## Finding the biaxial strain in the (100) plane that gives Ga2InN3 (Cm) a target mean nearest-neighbour distance

We want to find the biaxial strain in the (100) plane that brings the mean nearest-neighbour distance of Ga2InN3 (Cm) to 1.9453 Å, give or take 0.0020 Å, using PET-OMAD-S+D3(BJ) in UPET 0.3.1. Runs can be done at -2, -1, 0, +1 and +2 %, but not at any setting in between or beyond.

A first calculation at 0 % yields 1.9640 Å.

So far the value is too high. Since stretching a crystal usually moves its atoms apart, the next setting to try is -1 %, which gives 1.9544 Å.

A straight line through the last two runs reaches the target at about -1.9 %. The nearest available setting is -2 %, which gives 1.9448 Å.

That meets the target: at -2 % the result is 1.9448 Å, after three runs in total.